The aim is to find, among 16 crystals with the Heusler structure, a crystal whose volume per atom is 21.87 Å³ to within 0.30 Å³. Each candidate is calculated in turn with r2SCAN using VASP.

The mean atomic mass is already known for every candidate and is listed below.

| candidate | mean atomic mass (u) |
|---|---|
| Al2RhRu | 64.49 |
| NaLi2P | 16.96 |
| MnCo2Pb | 95.00 |
| MgGaNi2 | 52.85 |
| NbAlNi2 | 59.32 |
| TiAlCu2 | 50.49 |
| ZrCo2Sn | 81.95 |
| HgPd2Sb | 133.80 |
| TiInAu2 | 139.16 |
| LiAg2Pb | 107.47 |
| ZrGaNi2 | 69.58 |
| TiPd2Sn | 94.85 |
| LiErHg2 | 143.84 |
| ZnCu2Ge | 66.28 |
| LiCu2Ge | 51.67 |
| LuPd2Sn | 126.63 |

Among crystals with the Heusler structure, earlier results indicate that a higher mean atomic mass usually goes with a larger volume per atom. That trend is used to guide the search.

ZrGaNi2 was calculated first and gives a volume per atom of 13.92 Å³. That is too low, so the next candidate should have a mean atomic mass that is higher: LiErHg2, with 143.84 u. It gives 21.85 Å³. This crystal fits the requirement, so no further candidates need to be checked.